The search covers 13 crystals of four elements. Target: a formation energy of -2.62 eV/atom, tolerance 0.10 eV/atom. Each candidate is calculated separately with LDA in SIESTA. Known mean nearest-neighbour distances of the candidates, from earlier calculations, are as follows.

```
candidate           mean nearest-neighbour distance (Å)
RbAlC2O6 (R-3)                                     1.50
TaSiSnC (P3m1)                                     2.25
NaNb2HO6 (R3)                                      1.76
Ga4TeSe2S (P3m1)                                   2.44
LiAlCo4Se8 (F-43m)                                 2.36
CdHgTeSe (R3m)                                     2.68
TiWMo2Te8 (P3m1)                                   2.73
CoCuRhIr (P3m1)                                    2.53
Sc2TaNbAg4 (Pmm2)                                  2.81
HfSnPbC (R3m)                                      2.33
BaSrPb2O6 (P4mm)                                   2.23
Ta2WMoN4 (P3m1)                                    2.16
Ta2NbMoC4 (Cmm2)                                   2.21
```

Within crystals of four elements, earlier results link a larger mean nearest-neighbour distance to a higher formation energy in most cases. The selection relies on this.

The search starts with CdHgTeSe, which gives -0.28 eV/atom.

Since the value exceeds the target, NaNb2HO6 is chosen next for its smaller mean nearest-neighbour distance of 1.76 Å. Result: -2.61 eV/atom.

This crystal meets the target of -2.62 eV/atom within tolerance. The search ends after two runs.